Searching among crystals of space group F-43m for a given bulk modulus

Which of 11 crystals of space group F-43m has a bulk modulus of 136 GPa, within 7 GPa? The bulk modulus is calculated for one candidate at a time with PBEsol in VASP 6.6.1.

Earlier calculations give the volume per atom of each candidate, as listed below.

| candidate | volume per atom (Å³) |
|---|---|
| LiInPtSn | 17.801 |
| TiAlFeCo | 11.792 |
| CuAgPdGe | 14.531 |
| Li2AuSn | 16.669 |
| MgSc4ZnO8 | 11.845 |
| TiAlCuPt | 14.100 |
| Si7SnC8 | 10.985 |
| TiCO4 | 16.300 |
| KGaIn2 | 25.671 |
| BaSrNiMoO6 | 12.324 |
| Na2AlIn | 22.384 |

In earlier results for crystals of space group F-43m, volume per atom and bulk modulus have mostly moved in opposite directions, a larger volume per atom going with a lower bulk modulus. This helps decide which candidate to try. First, Si7SnC8 is calculated. Its bulk modulus is 207 GPa. That is too high, so a crystal with a larger volume per atom comes next: TiCO4, whose volume per atom is 16.300 Å³. It gives 139 GPa. Since the value is within the tolerance, this crystal is the answer, and no further crystals need to be checked.